### The biaxial strain in the (010) plane at which AlGa2InO6 (Cm) reaches a target volume per atom

At which biaxial strain in the (010) plane does the volume per atom of AlGa2InO6 (Cm) come to 11.99 Å³, within 0.03 Å³? Calculations with PBE in VASP 6.6.1 are used to answer this. Calculations are available only at the following settings: -1, 0, +1 and +2 %.

At 0 %, the first run yields 11.63 Å³.

Because stretching a crystal usually gives it more volume, a value that is too low points the search towards +1 %, where the result is 11.79 Å³.

A linear estimate from the last two runs puts the target at about +2.3 %. The closest setting available is +2 %, and it gives 11.97 Å³.

This is within the tolerance, and the search ends after three runs.